Screening crystals of space group P6_3/mmc by minimum direct gap

The question is which of 8 crystals of space group P6_3/mmc has a minimum direct gap of 2.9 eV, to within 0.2 eV. We answer it with G0W0@PBEsol calculations in VASP, one candidate at a time. The structures come from a prior relaxation with r2SCAN. For every candidate, the mean atomic mass is already known and appears in the following table.

| candidate | mean atomic mass (u) |
|---|---|
| Si | 28.09 |
| YAlO3 | 32.78 |
| AlBiO3 | 56.79 |
| C | 12.01 |
| Li3Sb | 35.65 |
| K3Sb | 59.76 |
| Li3P | 12.95 |
| NaS | 27.52 |

For crystals of space group P6_3/mmc, earlier results link a higher mean atomic mass to a smaller minimum direct gap in most cases, which directs the search. The first candidate, Si, gives 1.9 eV. Being below the target, this points to a crystal with a lower mean atomic mass, and Li3P, at 12.95 u, yields 2.9 eV. The result identifies this crystal as the one sought.